### Biaxial strain in the (001) plane as a means of setting the strain normal to the plane of NaSr2LaTi4O12 (P-42m)

At which biaxial strain in the (001) plane does the strain normal to the plane of NaSr2LaTi4O12 (P-42m) reach 1.129 %, within 0.100 %? This was determined by PBE calculations in VASP. Runs can be carried out at -1.6, -0.8, +0.8 and +1.6 % and at no other settings.

At +1.6 %, the initial calculation yields −1.061 %. So far the value is too low. It is known that a crystal that is stretched in a plane usually gets thinner across it. The search therefore continues with +0.8 %, and the result is −0.552 %. From a linear estimate based on the last two runs, about −1.84 % is expected to give the target. The calculation is therefore run at −1.6 % and returns 1.196 %. The tolerance is satisfied with this run, which concludes the search after three runs.